The task is to pick from 11 crystals of three elements one whose minimum direct gap is 7.75 eV, to within 0.20 eV. I run mBJ calculations in VASP 6.6.1 for one candidate after another. I did not relax the structures again, as this had been done beforehand with r2SCAN. Below is the mean atomic mass of every candidate, known before the search.

| candidate | mean atomic mass (u) |
|---|---|
| ScAlO3 (Imma) | 24 |
| ZrTi2O6 (Immm) | 31 |
| MgCdSe2 (R3m) | 74 |
| YAgO2 (P6_3/mmc) | 57 |
| VInO4 (Cmmm) | 38 |
| SrSnO3 (Cmcm) | 51 |
| SrHfO3 (cubic perovskite) | 63 |
| Cd2TeSe (P-4m2) | 108 |
| Al2SiO5 (C2/c) | 20 |
| LiAuTe4 (P2/c) | 119 |
| NbInO4 (Cmmm) | 45 |

Earlier results for crystals of three elements show that those with a higher mean atomic mass mostly have a smaller minimum direct gap. I use this to choose the next candidate.

1. I start with SrSnO3, whose minimum direct gap comes out as 3.93 eV.
2. The value is too low, so the next candidate is Al2SiO5, with a lower mean atomic mass of 20 u. It yields 7.69 eV.

The result is within the tolerance, so this is the crystal I wanted.